## Dependence of the volume per atom of MgGeN2 (R-3m) on the biaxial strain in the (0001) plane

This section determines the biaxial strain in the (0001) plane that brings the volume per atom of MgGeN2 (R-3m) to 10.218 Å³, to within 0.040 Å³, using PW91 as implemented in VASP. Calculations are available only at the settings -1.5, 0, +1.5 and +3 %.

The initial run is made at 0 % and gives 9.717 Å³. The value so far is too low. Since stretching a crystal usually gives it more volume, the next run used +1.5 %, which gave 9.977 Å³.

A straight line fitted to the previous two runs crosses the target at about +2.9 %. The next calculation uses the closest available setting, +3 %, and yields 10.239 Å³. Since this value is within the tolerance of the target value, no further runs are needed.